Target: an ionisation energy of 6.9 eV, within 0.1 eV. Candidates: 11 films with (11-20) faces. Method: PBE in CP2K 2026.2, one calculation per candidate. Before these calculations, the crystal structures were relaxed with PBEsol.

From previous calculations, the band gap of every candidate is known. The table lists them.

\begin{tabular}{lrrr}
\hline
candidate & crystal structure & film & band gap (eV) \\
\hline
ScAlGaN3(11-20) & P3m1 & 4.8 Å & 1.396 \\
SiGe2C(11-20) & P3m1 & 3.5 Å & 0.448 \\
GaAlSb2(11-20) & P3m1 & 6.5 Å & 0.403 \\
Li2NbBiO6(11-20) & R-3 & 10.4 Å & 1.019 \\
LiAlO2(11-20) & R-3m & 8.4 Å & 3.550 \\
Al2CuSiN4(11-20) & P-6m2 & 6.3 Å & 0.471 \\
CsBiF6(11-20) & R-3 & 4.0 Å & 3.277 \\
ZnCdAsI(11-20) & R3m & 8.9 Å & 1.413 \\
Mg3Zn5Ni2O10(11-20) & – & 8 Å, Ni at the surface & 0.314 \\
LiTaO3(11-20) & R3c & 7.7 Å & 3.135 \\
Al3Ga2As3P2(11-20) & R3m & 5.9 Å & 0.317 \\
\hline
\end{tabular}

Earlier results for films with (11-20) faces show that those with a larger band gap mostly have a higher ionisation energy, which helps guide the choice.

We start with GaAlSb2(11-20). Its ionisation energy comes out at 5.0 eV.

That is too low, so a crystal with a larger band gap is next: ZnCdAsI(11-20), whose band gap is 1.413 eV. It gives 5.2 eV.

Too low, so the next pick has a larger band gap. That is LiTaO3(11-20), at 3.135 eV, and it comes out at 7.1 eV.

Result: no crystal found. The expected band gap is somewhere between 1.413 eV and 3.135 eV, going by the data so far and the rule used to pick candidates. No untried candidate lies in that interval. For reference, the closest value came from LiTaO3(11-20): 7.1 eV.